For SrPd2As2 (I4/mmm), the biaxial strain in the (001) plane is sought at which the volume per atom comes to 20.16 Å³, within 0.03 Å³. Each run is a calculation with r2SCAN in GPAW. The set of settings at which calculations were possible is limited to 0, +1, +2 and +3 %.

A first run is made at 0 %, giving 19.99 Å³. Given that the present result is too low, and given that stretching a crystal usually gives it more volume, the appropriate next setting is +2 %. It gives 20.38 Å³.

A straight line through the preceding two runs meets the target at approximately +0.9 %. Since +1 % is the nearest setting available, the calculation is made there, giving 20.18 Å³. This value meets the target of 20.16 Å³ within the tolerance, so no further runs are required.